## Ca2ZnN2 (I4/mmm): volume per atom as controlled by biaxial strain in the (001) plane

Using PBE in GPAW 26.7.0, the biaxial strain in the (001) plane was adjusted from run to run to bring the volume per atom of Ca2ZnN2 (I4/mmm) to 16.116 Å³, within 0.030 Å³. The available settings are limited to -0.8, 0, +0.8 and +1.6 %.

Run 1 is at 0 % and gives 16.322 Å³.

It is known that stretching a crystal usually gives it more volume. As the value at this point was too high, -0.8 % was chosen next and returned 16.113 Å³.

This meets the target within the tolerance, and the search finished after two runs.

Between the runs, an interpolated estimate for exactly 16.116 Å³ is -0.789 %.